### Matching a wanted ionisation energy with one of the films that contain sulfur

The task: among 12 films that contain sulfur, find one with an ionisation energy of 5.515 eV, within 0.100 eV. Each candidate takes a PBE+D3 calculation in SIESTA, run one after another. Before these calculations, the structures had been relaxed with a different method, PBEsol.

We start from the band gap values of the candidates, which come from earlier calculations:

\begin{tabular}{lrrr}
\hline
candidate & crystal structure & film & band gap (eV) \\
\hline
Mg2Cd2HgS5(11-20) & R3m & 8.2 Å & 2.07 \\
MgCd4Se4S(100) & Imm2 & 6.4 Å & 1.73 \\
Hg5Te4S(100) & Imm2 & 9.1 Å & 1.03 \\
Cd5Te4S(11-20) & R3m & 9.0 Å & 1.64 \\
MgHg4S5(100) & I-4m2 & 6.2 Å & 1.29 \\
MgZn3HgS5(11-20) & R3m & 3.9 Å & 2.84 \\
Zn5Se2S3(11-20) & R3m & 5.8 Å & 2.81 \\
MgCdTeS(11-20) & P3m1 & 8.6 Å & 2.13 \\
Mg5SeS4(11-20) & R3m & 8.1 Å & 3.21 \\
Rb2S(010) & Pnma & 7.6 Å & 1.62 \\
LiCuS(101) & P4\_2/mmc & 12.7 Å & 1.16 \\
ZnCd3Se2S2(11-20) & R3m & 4.1 Å & 2.44 \\
\hline
\end{tabular}

For films that contain sulfur, earlier results suggest that the ionisation energy is mostly higher when the band gap is larger. We let this guide the search. Candidate one is Mg2Cd2HgS5(11-20), and its ionisation energy is 5.848 eV. That is too high, so the next crystal should have a smaller band gap: MgCd4Se4S(100), with 1.73 eV. It gives 5.453 eV. This is the crystal we were looking for.